The question is which biaxial strain in the (001) plane brings the volume per atom of Cu3Ag3Sn2 (Pmm2) to 17.05 Å³, within 0.01 Å³. It is answered by MACE-MPA-0 calculations carried out with MACE 0.3.16. Runs are available at -1.5, -1, -0.5 and 0 % and at no intermediate or further settings.

At 0 %, the first calculation gives 17.09 Å³.

Because stretching a crystal usually gives it more volume, a value that is too high indicates which side to search. The next setting was −1 %, and the result was 17.00 Å³.

The straight line through the two most recent results crosses the target at about −0.44 %. At −0.5 %, the nearest setting available, the result is 17.05 Å³.

This is within the tolerance, so the search ends after three runs.